For Li2TaNbO6 (R3), the biaxial strain in the (0001) plane is sought at which the effective hole mass equals 2.166 mₑ within a tolerance of 0.004 mₑ. The effective hole mass is calculated with PBEsol using Quantum ESPRESSO 7.5. Calculations are available only at 0, +0.8, +1.6 and +2.4 %.

A first calculation at +0.8 % yields 2.117 mₑ. This is below the target. As a single run does not show which direction to take, a second run is made at +2.4 %. It gives 2.164 mₑ. This is within the tolerance of the target, and the search ends here.